Here we search for one setting. What pressure brings the mean nearest-neighbour distance of HgS (rock salt) to 2.7380 Å? We accept any result within 0.0040 Å. The runs use UPET with PET-OMat-S. Our choice is limited to 0, 2, 4, 6 and 8 GPa. Any other setting is outside what we can compute.

Our starting point is 0 GPa. There the value is 2.7898 Å. We are too high at the moment. Recall that pressure usually brings the atoms closer together. This points us to 4 GPa, which gives 2.7394 Å. This is close enough to the target of 2.7380 Å. We stop here.